Which pressure gives LiAg3H4F8 (R-3m) a mean nearest-neighbour distance of 1.4005 Å, within 0.0020 Å? This is found by calculation, with PBEsol in Quantum ESPRESSO 7.5. Runs are possible only at 0, 1.5, 3 and 6 GPa.

A first run is made at 3 GPa. It gives 1.4131 Å. 6 GPa is tried next because the value so far is too high and pressure usually brings the atoms closer together. The result is 1.3994 Å.

That meets the target of 1.4005 Å within the tolerance, so no further runs are needed. Interpolated between runs, the value would be exactly 1.4005 Å at about 5.76 GPa.